Search among crystals that contain molybdenum for a target Young's modulus

This entry searches 15 crystals that contain molybdenum for a Young's modulus of 177.1 GPa within 20.0 GPa. Each candidate is calculated in turn with PET-OMat-S in UPET.

Earlier calculations provide the volume per atom for all candidates, as shown here.

```
candidate	volume per atom (Å³)
Ga7Mo (Fm-3m)	16.44
NbMo5N6 (P-3m1)	10.22
Ru6WMo (P-6m2)	14.29
CrMoC2S2 (P2/m)	13.43
WMo3N4 (P3m1)	10.14
Al10CuMo (R-3)	15.69
Li12WMoN8 (P-4m2)	9.96
Ta2VMoP4 (Pm)	15.19
PtIrWMo (Pmm2)	15.24
WMoC (P3m1)	12.63
VMoN2 (Pmm2)	9.42
TaNbMoC3 (Imm2)	11.05
MoB (I4_1/amd)	10.38
ZrHfWMo3 (R3m)	18.30
W4Mo3 (C2/m)	16.01
```

The candidates are crystals that contain molybdenum. Earlier results for crystals that contain molybdenum indicate that a larger volume per atom mostly comes with a lower Young's modulus, and this guides which candidate is tried.

Starting with W4Mo3, the calculated Young's modulus is 340.6 GPa. Above target, so a larger volume per atom is needed. ZrHfWMo3, at 18.30 Å³, gives 168.9 GPa. This crystal is the one that was looked for. No further candidates are checked.